A screen of films with (11-20) faces that contain tin for a chosen electron affinity

Which of 11 films with (11-20) faces that contain tin has an electron affinity of 3.428 eV, within 0.040 eV? We calculate the electron affinity with PBEsol in VASP 6.6.1, one candidate at a time.

We already know the band gap of every candidate from earlier calculations. Here they are.

| candidate | crystal structure | film | band gap (eV) |
|---|---|---|---|
| MgSnAs2(11-20) | R3m | 4.3 Å | 1.24 |
| SnPb2Se3(11-20) | P-3m1 | 8.5 Å | 0.72 |
| Cs2SnF6(11-20) | P-3m1 | 9.4 Å | 5.19 |
| CdSnTeSe(11-20) | R3m | 6.4 Å | 1.28 |
| SnPbTe2(11-20) | R-3m | 9.0 Å | 0.61 |
| ZnSnSbAs(11-20) | R3m | 10.6 Å | 0.35 |
| CdSnP2(11-20) | R3m | 4.2 Å | 1.31 |
| Mg3Zn5Sn2O10(11-20) | – | 8 Å, Sn at the surface | 1.85 |
| Hf2NiPtSn2(11-20) | R3m | 4.4 Å | 0.29 |
| Cd2SnTeSe2(11-20) | P-3m1 | 4.2 Å | 1.31 |
| SiGe4Sn(11-20) | P3m1 | 4.1 Å, H-capped | 1.77 |

We use a trend from earlier results. In films with (11-20) faces that contain tin, the electron affinity is mostly smaller when the band gap is larger. First candidate: CdSnTeSe(11-20). Result: 3.582 eV. This is too high. So the next crystal should have a larger band gap. We take Mg3Zn5Sn2O10(11-20), with band gap 1.85 eV. It gives 3.482 eV. Too high. We move to a larger band gap and pick Cs2SnF6(11-20), whose band gap is 5.19 eV. This gives 2.862 eV. The search ends here without a match. The results so far and the search rule place the wanted band gap between 1.85 eV and 5.19 eV. No untried candidate falls in that range. The closest result is that of Mg3Zn5Sn2O10(11-20), at 3.482 eV.